We search 15 crystals of space group Amm2 for a minimum direct gap of 2.801 eV within 0.100 eV, running r2SCAN in VASP 6.6.1 on one candidate after another. For each candidate, the formation energy is known from earlier calculations and appears in the following table.

| candidate | formation energy (eV/atom) |
|---|---|
| Ba3PbO4 | -2.455 |
| MgZn2CdS4 | -1.085 |
| CsSnIBr2 | -1.377 |
| KZr2AlO6 | -3.090 |
| B4SbP3 | -0.156 |
| ScTaPb2O6 | -2.612 |
| MgSiSb2O8 | -1.766 |
| TiSi3C4 | -0.245 |
| ScCuSn2O6 | -1.760 |
| ScTaGe2O6 | -2.466 |
| YScAlN3 | -1.608 |
| ScTaSn2O6 | -2.538 |
| AlGaIn2Sb3As | -0.269 |
| MgSiAs2O8 | -1.843 |
| ZrHfGe2O8 | -2.573 |

Within crystals of space group Amm2, a higher formation energy mostly means a smaller minimum direct gap, as earlier results show. This trend steers the selection. The search begins with ScTaPb2O6. Its minimum direct gap comes out at 3.321 eV. The result exceeds the target. We move to a higher formation energy and take Ba3PbO4 (-2.455 eV/atom), which yields 2.827 eV. This crystal satisfies the target of 2.801 eV within the tolerance, and the search closes after two runs.